Using VASP 6.6.1 and PBE, we search for the strain along [1-100] under uniaxial stress at which Mg2ZnO3 (P-3m1) reaches a volume per atom of 9.75 Å³ within 0.01 Å³. Calculations are available only at the following settings: -0.8, 0, +0.8 and +1.6 %.

The first run, at 0 %, gives 9.79 Å³. So far the result is too high. We know that stretching a crystal usually gives it more volume. Following that, the next run uses −0.8 % and yields 9.75 Å³. Here the result meets the target within the tolerance, and the search is complete after two runs.